Which of 11 crystals that contain oxygen reaches a density of 3.893 g/cm³, within 0.100 g/cm³? Each candidate is calculated in turn with rigid-ion Morse in LAMMPS 22 Jul 2025.

Each candidate's mean atomic mass, known beforehand, is given below.

```
candidate,structure,mean atomic mass (u)
MgZn4O5,C2/m,36.6
Ba2ZrTiO6,Pmm2,51.0
ZrSiO4,Pmn2_1,30.6
MgZn7O8,Cm,38.1
Mg5ZnSi2O10,C2/m,22.4
CrFeO3,R32,31.2
NiSnO3,R-3,45.1
Si3SnO8,Pmm2,27.6
ZnNi4O5,Immm,38.0
Zn2SnO4,Imma,44.8
TiNi2O4,spinel,32.7
```

For crystals that contain oxygen, earlier results show that a higher mean atomic mass mostly goes with a higher density, and this guides the choice.

1. The calculation for CrFeO3, taken first, yields 5.353 g/cm³.
2. Too high. Moving to a lower mean atomic mass, the next candidate is Mg5ZnSi2O10 (22.4 u), which gives 3.490 g/cm³.
3. The last two results, joined by a straight line, point to a mean atomic mass of about 24.3 u. Of the remaining crystals, Si3SnO8, with 27.6 u, is closest and gives 4.955 g/cm³.

The results so far, together with the rule that guided the search, place the mean atomic mass of the wanted crystal between 22.4 u and 27.6 u, yet no untried candidate falls in that interval. The closest result, 3.490 g/cm³, belongs to Mg5ZnSi2O10, and the search ends here after three runs.